For AgTe3 (Im-3m), the question is at which share of Te replaced by Se the bulk modulus reaches 58 GPa, within 1 GPa. Calculations with PET-OMAD-S in UPET 0.3.1 answer it one run at a time. Only the following settings can be computed: 0, 33.3, 66.7 and 100 %.

Starting at 33.3 %, the calculation returns 62 GPa. That is too high, and a single run does not show which way to move, so a second run is made at 0 %. It gives 58 GPa. The target of 58 GPa has now been reached closely enough, and the search finishes after two runs.